TeSe5 (C2): finding the biaxial strain in the (010) plane that gives a target density

The aim was a density of 5.612 g/cm³ for TeSe5 (C2), within 0.004 g/cm³, by varying the biaxial strain in the (010) plane. Calculations used PBEsol in VASP. Only 0, +0.5, +1 and +1.5 % are available as settings for the runs.

A first calculation at 0 % yields 5.699 g/cm³. It is known that stretching a crystal usually lowers its density. The result so far was too high, so the next setting was +0.5 %. This gave 5.671 g/cm³. A straight line through the last two runs reaches the target at about +1.55 %. The nearest available setting is +1.5 %, which gives 5.612 g/cm³. This meets the target within the tolerance. The search required three runs.

The following table gives every run, in the order in which it was carried out.

<table>
<tr><th>strain (%)</th><th>density (g/cm³)</th></tr>
<tr><td>0</td><td>5.699</td></tr>
<tr><td>0.5</td><td>5.671</td></tr>
<tr><td>1.5</td><td>5.612</td></tr>
</table>